I searched for the biaxial strain in the (0001) plane at which the calculated volume per atom of GaGe2SbTe5 (P3m1) equals 28.164 Å³ within 0.030 Å³. All runs used rev-vdW-DF2 in VASP 6.6.1. Only a fixed set of settings could be run, namely -0.75, 0, +0.75 and +1.5 %.

My first calculation was made at 0 % and gave 28.398 Å³. It is known that stretching a crystal usually gives it more volume. Because the current value was too high, this pointed to -0.75 % as the next setting, and the run there gave 28.166 Å³. This falls within the tolerance, and the search was complete.